At which strain along [11-20] under uniaxial stress does Si9Sn5 (R3m) reach a volume per atom of 25.937 Å³, within 0.030 Å³? I worked this out with PBE calculations in the unnamed code. Only -2.4, -1.2, 0, +1.2 and +2.4 % are available as settings for these runs.

The first run, at 0 %, gave 25.671 Å³. With the current value too low, and given that stretching a crystal usually gives it more volume, the sensible next step was +1.2 %. It produced 25.835 Å³. Going by a straight line through the last two points, about +1.9 % should hit the target. The nearest setting, +2.4 %, gave 25.996 Å³. Neither of the adjacent settings +1.2 % and +2.4 % gets within the tolerance, although 25.937 Å³ lies between what they give. The best of them is +2.4 %, with 25.996 Å³. By linear interpolation the target would be reached at about +2.0 %, which is not one of the available settings.